The search is for one of 8 crystals of space group P2/m with an effective hole mass of 1.55 mₑ, give or take 0.04 mₑ. Each candidate is calculated in turn with r2SCAN in the unnamed plane-wave code. From previous calculations, the candidates have these values of minimum direct gap:

```
candidate  minimum direct gap (eV)
Si3GeO8                        4.9
La4N3F3                        1.5
NaScZn4P4                      0.5
Si3SnO8                        3.9
Sc5InN6                        0.9
Mg3Zn3N4                       1.3
ZrTi3O8                        2.4
TiSi3O8                        1.6
```

Previous results give us a rule of thumb for crystals of space group P2/m. When their minimum direct gap is larger, their effective hole mass is mostly larger too, and this guides the choice.

The search begins with ZrTi3O8, giving 2.10 mₑ. The result is above the target, so we turn to a crystal with a smaller minimum direct gap, namely Mg3Zn3N4 (1.3 eV), which gives 0.44 mₑ. Drawing a straight line through the last two points suggests a minimum direct gap of roughly 2.0 eV. The nearest remaining candidate is TiSi3O8 (1.6 eV), which gives 1.56 mₑ. That settles it: this crystal is the one we were after.